The aim was to find the biaxial strain in the (0001) plane at which the elastic constant C33 of YAlN2 (P3m1) reached 231 GPa, within 5 GPa. This was done with PBEsol calculations in Quantum ESPRESSO. Runs were possible at -3, -1.5, 0, +1.5 and +3 % and at no intermediate or further settings.

The search began at 0 %, which gave 204 GPa. The value was too low. Since one run alone did not show which way to go, a second run followed at -1.5 %, giving 234 GPa. The result lay within the tolerance of the target, so the search for 231 GPa was complete after two runs. According to an interpolation between the runs, exactly 231 GPa corresponded to about -1.35 %.